**Finding the thickness of a film with (100) faces at which Al2PN (P-4m2) reaches a given ionisation energy**

To find the thickness of a film with (100) faces that gives Al2PN (P-4m2) an ionisation energy of 4.76 eV within 0.01 eV, I ran r2SCAN calculations in VASP. Runs are possible only at 5.3, 8.9, 12.4 and 16 Å.

The first setting is 8.9 Å. The result is 4.91 eV. The value lies above the target. To learn which way to go, a second run was made at 12.4 Å, giving 4.99 eV.

The last step went the wrong way, so the next run is at 5.3 Å, on the other side. It gives 4.76 eV. The result is within the tolerance. The search is finished after three runs.

Here are the runs, in the order in which they were made:

| thickness (Å) | ionisation energy (eV) |
|---|---|
| 8.9 | 4.91 |
| 12.4 | 4.99 |
| 5.3 | 4.76 |